We search for the strain along [001] under uniaxial stress that brings the mean nearest-neighbour distance of YTaGe2O8 (I-4m2) to 1.8399 Å within 0.0005 Å, using PBEsol in GPAW. Runs are available at 0, +1.5, +3 and +4.5 % and at no other setting.

Our first run uses 0 % and returns 1.8323 Å. With the value too low, the study turns to the side that the physics favours, because stretching a crystal usually moves its atoms apart. It runs +1.5 % and obtains 1.8362 Å.

From the last two runs, a linear estimate puts the target at about +2.9 %. The run at +3 %, the nearest available setting, returns 1.8398 Å. With this the search reaches 1.8399 Å within the tolerance and stops.